Search among crystals of space group P3m1 that contain sulfur for a target elastic constant C44

Which of 12 crystals of space group P3m1 that contain sulfur has an elastic constant C44 of 21 GPa, within 1 GPa? Candidates are run in turn with SevenNet-0 in SevenNet. Table of mean nearest-neighbour distances for all candidates, taken from earlier calculations:

```
candidate   mean nearest-neighbour distance (Å)
Ca4As2S                                    2.78
Zn3BeS4                                    2.27
Be3HgS4                                    2.14
Cd5HgSe2S4                                 2.59
ZnHg2S3                                    2.47
MgHg5Se3S3                                 2.61
MgZn2SeS2                                  2.40
Cd7HgTe2S6                                 2.61
Cd2SeS                                     2.60
Cd2TeS                                     2.65
MgCd5Se3S3                                 2.59
ZnBeS2                                     2.18
```

Earlier results for crystals of space group P3m1 that contain sulfur show that those with a larger mean nearest-neighbour distance mostly have a lower elastic constant C44. This guides the choice of candidates.

1. ZnHg2S3 is calculated first and gives 13 GPa.
2. The value falls short of the target. Next is Zn3BeS4, which has a smaller mean nearest-neighbour distance (2.27 Å). Result: 29 GPa.
3. Fitting a straight line to the last two results gives a mean nearest-neighbour distance near 2.37 Å. MgZn2SeS2, with 2.40 Å, is closest among those left and returns 21 GPa.

This is the crystal that was looked for, and the search ends.